The question is which of 13 crystals of three elements has an effective electron mass of 0.79 mₑ, within 0.02 mₑ. The effective electron mass is calculated with LDA in SIESTA 5.4.2, one candidate at a time.

For each candidate the band gap is already known from earlier calculations, and these values are collected in the following table.

```
candidate         structure  band gap (eV)
BaNaP                 P-62m            0.7
NaAlS2                I-42d            3.6
GaAlAs2                 R3m            0.9
ZnSO4                 F-43m            5.1
ZnSn3O4                P4mm            0.3
CsCdF3     cubic perovskite            3.2
ZrHfO4                 Pban            4.1
Cd5Te4Se                I-4            0.6
Cd3Te2Se               Imm2            0.5
AlGaS3                  R32            1.2
Li5SbO5                C2/m            2.8
B2CS                    R3m            0.8
MgSiN2                I-42d            3.4
```

Earlier results for crystals of three elements show that those with a larger band gap mostly have a larger effective electron mass, and this guides the choice of candidates. Starting with AlGaS3, the calculation gives 0.43 mₑ. That is too low, so a crystal with a larger band gap is chosen next: ZrHfO4, whose band gap is 4.1 eV. It gives 0.80 mₑ. The result lies within the allowed deviation from the target, and this crystal ends the search.